To establish the biaxial strain in the (0001) plane that gives ZnRuP2 (R3m) a Fermi velocity of 3.30 ×10⁵ m/s, within 0.03 ×10⁵ m/s, a series of AM05 calculations is run in VASP 6.6.1. The underlying structures are those obtained from an earlier relaxation with PBEsol. Calculations are available only at 0, +0.8, +1.6 and +2.4 %.

The search begins at 0 %, where the result is 3.86 ×10⁵ m/s. A value that is too high at the very edge of the range leaves only one direction open. Accordingly, +1.6 % is tried next, with a result of 3.44 ×10⁵ m/s.

A linear estimate from the last two runs places the target at about +2.13 %. The run is made at +2.4 %, the nearest available setting, and gives 3.30 ×10⁵ m/s. The value is thus close enough to the target of 3.30 ×10⁵ m/s, and the search concludes.

A complete list of the runs, in the order in which they were made, is given in the table below.

| strain (%) | mean Fermi velocity (×10⁵ m/s) |
|---|---|
| 0 | 3.86 |
| 1.6 | 3.44 |
| 2.4 | 3.30 |